# Finding the biaxial strain in the (010) plane that gives NiCu2Ag (P2_1/m) a target mean nearest-neighbour distance

For NiCu2Ag (P2_1/m), the biaxial strain in the (010) plane is changed until the mean nearest-neighbour distance comes to 2.4679 Å, within 0.0030 Å. Method: PET-MAD-S 1.6. Program: UPET 0.3.1. Runs are available only at -3, -2, -1 and 0 %.

Run 1 at 0 % gives 2.5209 Å. The value is too high, and stretching a crystal usually moves its atoms apart. So -1 % comes next. It gives 2.5057 Å. A straight line through the two latest runs meets the target at about -3.5 %. At -3 %, the nearest setting, the run gives 2.4695 Å. That is close enough to 2.4679 Å. Search done after three runs.